This study seeks the biaxial strain in the (0001) plane that brings the volume per atom of GeC (R-3m) to 12.0 Å³, within 0.1 Å³, by means of PBEsol calculations with Quantum ESPRESSO 7.5. Calculations could be carried out only at -2.4, -1.2, 0, +1.2 and +2.4 %.

The first run, at +1.2 %, gives 12.5 Å³. The current value is too high. As stretching a crystal usually gives it more volume, the appropriate next setting is -1.2 %, for which the calculation returned 12.0 Å³. The value thus meets the target of 12.0 Å³ within the stated tolerance, and the search ends here after two runs.